## Which of the point defects in crystals that contain silicon has the maximum gap near the Fermi level we need

The question was which of these 10 point defects in crystals that contain silicon reaches a maximum gap near the Fermi level of 4.6 eV, give or take 0.2 eV. I worked through them one by one with LDA in CP2K 2026.2.

The table below lists the distance to the site's neighbours of each candidate, which I took from earlier calculations.

| candidate | crystal structure | defect | mean distance to neighbours (Å) |
|---|---|---|---|
| MgSiO3 | Imm2 | 25% Al | 1.868 |
| SiGeO4 | Cmmm | Ga-doped, cell of 24 atoms | 1.924 |
| Si3N4 | I-43d | S-doped, cell of 28 atoms | 2.103 |
| Si2GeSn | R3m | B-doped, cell of 28 atoms | 2.193 |
| Si2Ge | P3m1 | Al-doped, cell of 24 atoms | 2.408 |
| Si3Ge4Sn | Amm2 | 12.5% Sb, +2.4% biaxial strain in the (001) plane | 2.641 |
| SiO2 | P4_2/mnm | F-doped, cell of 24 atoms | 1.950 |
| SiGe | zinc blende | 6.25% In | 2.533 |
| SiGe4 | C2/m | 16.7% As | 2.473 |
| Si3Ge | Pmma | Ga-doped, cell of 32 atoms | 2.374 |

I chose with one rule in mind: for point defects in crystals that contain silicon, earlier results show the distance to the site's neighbours and the maximum gap near the Fermi level mostly move in opposite directions, so a larger distance to the site's neighbours points to a smaller maximum gap near the Fermi level.

For Ga-doped Si3Ge, my first calculation, I got 0.2 eV.

That was too low. I tried MgSiO3 with 25% Al next, with a distance to the site's neighbours of 1.868 Å, which is smaller, and found 4.7 eV.

That makes this the crystal I was after, matching 4.6 eV closely enough.